Among 9 crystals of space group R-3c that contain oxygen, a crystal with a maximum zone-centre phonon frequency without LO shift of 585 cm⁻¹ within 10 cm⁻¹ is sought. The maximum zone-centre phonon frequency without LO shift is calculated for one candidate at a time, with PBEsol in VASP 6.6.1. Values of mean nearest-neighbour distance from earlier calculations are available for all candidates. They are given below.

<table>
<tr><th>candidate</th><th>mean nearest-neighbour distance (Å)</th></tr>
<tr><td>SrZrO3</td><td>2.1724</td></tr>
<tr><td>LiWO3</td><td>1.9682</td></tr>
<tr><td>Ca4PdO6</td><td>2.1482</td></tr>
<tr><td>ZnGeO3</td><td>1.7978</td></tr>
<tr><td>LiAsO3</td><td>1.7547</td></tr>
<tr><td>LaYO3</td><td>2.2439</td></tr>
<tr><td>Rh2O3</td><td>2.0215</td></tr>
<tr><td>La2O3</td><td>2.3841</td></tr>
<tr><td>MgCO3</td><td>1.4538</td></tr>
</table>

The choice is guided by earlier results for crystals of space group R-3c that contain oxygen, in which a larger mean nearest-neighbour distance mostly came with a lower maximum zone-centre phonon frequency without LO shift.

A value of 881 cm⁻¹ is calculated for the first candidate, LiAsO3. With the result too high, Ca4PdO6 is calculated next, as its mean nearest-neighbour distance of 2.1482 Å is larger. The value obtained is 590 cm⁻¹. This result is close enough to 585 cm⁻¹, and the crystal is taken as the one sought. In total, two runs were made.